We have 8 crystals that contain oxygen and want one with a volume per atom of 13.90 Å³, give or take 0.10 Å³. The volume per atom is calculated with PBEsol+rVV10, using VASP 6.6.1, for one crystal at a time. To guide the search we use the mean atomic mass, already known for each candidate and listed below.

| candidate | mean atomic mass (u) |
|---|---|
| SnO2 (rutile) | 50 |
| Eu2O3 (P-3m1) | 70 |
| Cu2O (Pn-3m) | 48 |
| BaTiO3 (P4mm) | 47 |
| NiO (rock salt) | 37 |
| WO3 (P4/nmm) | 58 |
| CaO (I4_1md) | 28 |
| BPO4 (I-4) | 18 |

We can use what is known about crystals that contain oxygen. In earlier results, those with a higher mean atomic mass mostly had a larger volume per atom, and we choose the next candidate accordingly. The first candidate is CaO, and its volume per atom comes out as 13.44 Å³. That is too low, so we turn to a crystal with a higher mean atomic mass: NiO, with 37 u. It gives 8.67 Å³. With NiO, the result moved away from the target although the mean atomic mass pointed the other way. We take this into account and go on. To bring the result up, we pick a crystal with a higher mean atomic mass, namely Eu2O3 at 70 u. The calculation gives 13.93 Å³. This crystal meets the target of 13.90 Å³ within the tolerance, so it is the one we were looking for. The search took three runs.